This search determines the thickness of a film with (10-10) faces that brings the density of states near the Fermi level of W2Mo (CdI2 type) to 1.010 states/eV per atom, within 0.020 states/eV per atom. Calculations use PBEsol and are performed in Quantum ESPRESSO. Runs are available only at the following settings: 3.9, 7.7, 11.6 and 15.4 Å.

Starting at 11.6 Å, the result is 0.664 states/eV per atom.

Since the value falls short of the target and a single point gives no slope, a run at 3.9 Å follows. Result: 1.019 states/eV per atom.

The tolerance is met. No further runs are made.